Tuning the band gap of SiGe (zinc blende) by pressure

Which pressure gives SiGe (zinc blende) a band gap of 1.396 eV, within 0.007 eV? Runs with AK13 in VASP settle it. Before these calculations, each structure was relaxed with r2SCAN. Calculations can be done at 0, 1.5, 3, 4.5 and 6 GPa and at no other setting.

First run: 0 GPa, result 1.532 eV. Starting at the extreme setting left a value that is too high. Every remaining setting lies on one side. The next run uses 3 GPa and gives 1.462 eV. A linear estimate from the last two runs puts the target near 5.8 GPa. The closest setting, 6 GPa, gives 1.395 eV. This is within the tolerance of the target, so the search ends.